## Finding the pressure that gives LiGa2Pd (Heusler) a chosen density

This search looks for the pressure that gives LiGa2Pd (Heusler) a density of 8.1 g/cm³. The tolerance is 0.1 g/cm³. Each run uses LDA in GPAW 26.7.0. The search is limited to 0, 5, 10 and 15 GPa. Runs cannot be made at any other setting.

The search starts at 10 GPa. The result is 8.3 g/cm³.

The value so far is too high. It is known that pressure raises the density. The next setting is therefore 0 GPa. It gives 7.7 g/cm³.

A linear estimate from the last two runs points to about 6.7 GPa. The closest setting that can be used is 5 GPa. The result there is 8.0 g/cm³.

This is within the tolerance. The search ends.